Search for a specified effective electron mass in crystals of 5 elements

The aim is to find, among 8 crystals of 5 elements, one whose effective electron mass equals 0.159 mₑ within 0.020 mₑ. Candidates are calculated one at a time with LDA, using CP2K. Prior to these calculations, the structures were relaxed with PBE+D3(BJ).

The following table lists the band gap of the candidates, taken from earlier calculations.

| candidate | structure | band gap (eV) |
|---|---|---|
| AlGa9In2Se3S9 | P31m | 1.0 |
| Al2AsPSe4S4 | P2 | 1.1 |
| Al2AsPSe4S4 | P-4 | 1.1 |
| As4Se2S2BrCl3 | Pm | 1.1 |
| As2SeSBrCl | Pm | 1.1 |
| As4Se2S2Br3Cl | Pm | 1.0 |
| Ga6In6TeSe9S2 | P31m | 0.3 |
| Al2Ga9InSe3S9 | P31m | 1.1 |

Earlier results for crystals of 5 elements show that those with a larger band gap mostly have a larger effective electron mass. This guides the choice of candidates.

We start with Al2AsPSe4S4 (P2), which gives 0.673 mₑ.

To lower the result, we select Ga6In6TeSe9S2, with a smaller band gap of 0.3 eV. Its value is 0.072 mₑ.

This is below the target, so a crystal with a larger band gap is next: AlGa9In2Se3S9, with 1.0 eV. It gives 0.153 mₑ.

This crystal meets the target, and no further candidates are examined.